I am looking for the biaxial strain in the (001) plane at which the volume per atom of CdF2 (fluorite) comes to 13.166 Å³ (within 0.020 Å³), using PET-OMAD-S in UPET. For this question I am limited to the settings 0, +0.8, +1.6 and +2.4 %, and I cannot place runs between them.

At 0 % I get 13.051 Å³. The value so far was too low. Since stretching a crystal usually gives it more volume, I moved to +1.6 %, on the side this points to, and obtained 13.304 Å³. From a straight line through the two most recent points, the target should be near +0.73 %. Running at +0.8 %, the closest available setting, gives 13.175 Å³. This meets the target within the tolerance, so I concluded the search after three runs.